The question here is at which strain along [001] under uniaxial stress the density of V2NiO6 (P-1) reaches 4.494 g/cm³, within 0.004 g/cm³. We'll answer it with PBEsol calculations in the unnamed code. We can only run it at -2, -1, 0, +1 and +2 %, so those are the settings to pick from.

At 0 %, the result is 4.514 g/cm³. The value so far is too high, and we know that stretching a crystal usually lowers its density. That points us to +1 %, which gives 4.493 g/cm³.

That's within the tolerance of the target, so we can stop here. Between the runs, exactly 4.494 g/cm³ would fall at approximately +0.95 %, by interpolation.